Using MACE-MPA-0 in MACE, we seek the strain along [001] under uniaxial stress for which the uniaxial stress of TiGa (P4/mmm) comes to 2.464 GPa, allowing a tolerance of 0.300 GPa. Because the runs could be performed only at -2.4, -1.2, +1.2 and +2.4 %, the search for the wanted value is restricted to these settings.

Starting at -1.2 %, the calculation returns -1.320 GPa. The value so far was too low. Because more stretching needs more tensile stress, the next run used +1.2 %, which gave 1.301 GPa. The straight line through the two latest points crosses the target at about +2.3 %, and the nearest available setting, +2.4 %, yields 2.607 GPa. This lies within the tolerance, so the search ends here.